## Strain along [1-100] under uniaxial stress and the band gap of Al2InAs2P (P3m1)

For Al2InAs2P (P3m1), the question was at which strain along [1-100] under uniaxial stress its band gap would equal 0.678 eV, within 0.010 eV. It was answered with PBEsol+D3(BJ) calculations run in GPAW. All crystal structures came from an earlier relaxation with PBEsol. Only -2.25, -1.5, -0.75 and 0 % were available as settings for the runs.

The search began at -2.25 %, which gave 0.586 eV. Because the first run had already used an extreme setting and its value was too low, the search could only move in one direction. The next run used -1.5 %, which gave 0.679 eV.

This met the target within the tolerance. In all, two runs were made. By interpolation between the runs, the value would be exactly 0.678 eV at about -1.508 %.